Calculations with PBEsol, performed in VASP, were used to establish at which biaxial strain in the (010) plane the band gap of Cs2Pb2I3Br3 (Cmmm) came to 1.37 eV within a tolerance of 0.01 eV. Runs were possible only at the following settings: -0.75, 0, +0.75 and +1.5 %.

A first calculation was carried out at 0 % and gave 1.30 eV.

The result fell short of the target. With only one run, the direction of change was not yet known, so a further run was made at −0.75 %, which gave 1.21 eV.

Drawing a straight line through the two most recent results gave an estimate of about +0.58 %. At +0.75 %, the nearest setting available, the value was 1.38 eV.

The value was within the tolerance, so the search concluded after three runs.